The band gap is to be 5.615 eV, within 0.200 eV, for one of 15 crystals that contain silicon. Candidates are calculated singly with TPSS, using VASP. Before these calculations, the structures were relaxed with PBEsol. The candidates are listed below with their mean atomic mass, which is known beforehand.

| candidate | structure | mean atomic mass (u) |
|---|---|---|
| Si4Ge5Sn | I-4m2 | 59 |
| Sr6SiGeO2 | Imm2 | 66 |
| ZrSi3O8 | P3 | 25 |
| HfSiC2 | P3m1 | 58 |
| NiSi | Pnma | 43 |
| ZrTi3Si4 | Pmmm | 43 |
| Si4Ge3C | Amm2 | 43 |
| SiO2 | C2/m | 20 |
| MnGa2SiO6 | P-6m2 | 32 |
| Mg2SiSnN4 | I-4 | 31 |
| Si3Ge2 | C2/m | 46 |
| Ti3Co3Si2Ge | P-6 | 50 |
| Pd4Si3Ge | R3 | 73 |
| PtIrSi2 | Pmn2_1 | 111 |
| Y2Si2O7 | C2/m | 31 |

We are guided by earlier results for crystals that contain silicon: where the mean atomic mass is higher, the band gap is mostly smaller.

Candidate 1 is Y2Si2O7, with a band gap of 5.230 eV. Too low. We therefore take ZrSi3O8, whose mean atomic mass is lower (25 u), and obtain 5.537 eV. We have found the crystal matching 5.615 eV, after two runs.